Using PBEsol calculations in CP2K, one crystal at a time, we look among 11 crystals of space group P3m1 that contain sulfur for a density of states near the Fermi level of 0.26 states/eV per atom, within 0.03 states/eV per atom. The calculations were done on structures relaxed beforehand with a separate method, rev-vdW-DF2. We begin with the mean atomic mass, already known for each candidate and collected in the table.

```
candidate  mean atomic mass (u)
TaReSe2S2                  98.2
WSnTe2S2                  103.6
Nb2Te2SeS                  92.0
Ge3Se5S                    71.6
TiW2Se3S3                  83.2
ZrNbVS6                    47.5
NbReSe2S2                  83.5
TiReSe2S2                  76.0
ZrTiVS6                    42.5
Re2Te2SeS                 123.1
ReMoSe2S2                  84.0
```

Earlier results for crystals of space group P3m1 that contain sulfur show that those with a higher mean atomic mass mostly have a higher density of states near the Fermi level, and we use this to guide the choice among the candidates.

1. First we calculate WSnTe2S2 and obtain a density of states near the Fermi level of 0.55 states/eV per atom.
2. This is too high, so we turn to a crystal with a lower mean atomic mass: TiW2Se3S3, whose mean atomic mass is 83.2 u. It gives 0.34 states/eV per atom.
3. A straight line through the last two results puts the target at a mean atomic mass of about 75.4 u. Of the candidates left, TiReSe2S2 comes nearest with 76.0 u, and it gives 0.78 states/eV per atom.
4. The step to TiReSe2S2 went against the rule of thumb and away from the target. The mean atomic mass alone does not settle the matter, so we go on. Since the result is too high, we choose ZrNbVS6, whose mean atomic mass of 47.5 u is lower. The calculation gives 0.43 states/eV per atom.
5. We are above the target and therefore move to a lower mean atomic mass. For ZrTiVS6, at 42.5 u, we find 0.25 states/eV per atom.

The result meets the condition, so this is the crystal sought, found after five runs.